This report covers a search among 13 crystals of space group P-4m2 for a maximum atomic spin moment of 3.172 μB within 0.100 μB. Each candidate is calculated separately with PBE in VASP.

Table of mean nearest-neighbour distances for all candidates, taken from earlier calculations:

```
candidate   mean nearest-neighbour distance (Å)
TiAlAs2                                   2.502
Fe2CuAuAs2                                2.491
TiNbO4                                    1.964
HfTi2WO8                                  1.984
HfMoSe4                                   2.683
Mn2TeSe                                   2.623
Fe2CuAuSb2                                2.681
HfTi2NbO8                                 1.972
LiNd2AgBi4                                3.121
Fe2CuAuP2                                 2.310
MnCo4Ni3                                  2.477
Fe2CuAuBi2                                2.721
FeCoNi3Pt3                                2.601
```

For crystals of space group P-4m2, earlier results link a larger mean nearest-neighbour distance to a mostly larger maximum atomic spin moment. The next candidate is chosen on that basis.

The first candidate is MnCo4Ni3. Its maximum atomic spin moment comes out as 3.030 μB. The value falls short of the target. Next is TiAlAs2, which has a larger mean nearest-neighbour distance (2.502 Å). Result: 0.731 μB. Against the rule of thumb, the result for TiAlAs2 increased the distance to the target. Mean nearest-neighbour distance does not account for everything, so further candidates are calculated. Since the result is below target, Fe2CuAuBi2 is chosen for its larger mean nearest-neighbour distance of 2.721 Å. It gives 2.544 μB. Since the result is below target, LiNd2AgBi4 is chosen for its larger mean nearest-neighbour distance of 3.121 Å. It gives 3.116 μB. The search ends with LiNd2AgBi4, which gives 3.116 μB. Four runs were needed.